Setting the density of SnO2 (rutile) through the choice of share of Sn replaced by Zr

We seek the share of Sn replaced by Zr at which the density of SnO2 (rutile) reaches 5.72 g/cm³ within 0.07 g/cm³, using calculations with PBEsol in VASP. Runs exist for 0, 25, 50, 75 and 100 % and for no other setting.

The calculation at 25 % comes first and gives 6.43 g/cm³. The result is above the target. To find the direction, a second run is made at 0 %, which gives 6.83 g/cm³.

A straight line through the last two runs reaches the target at about 69 %. The nearest available setting, 75 %, gives 5.70 g/cm³. The result matches the target of 5.72 g/cm³ within tolerance, and no further runs are needed.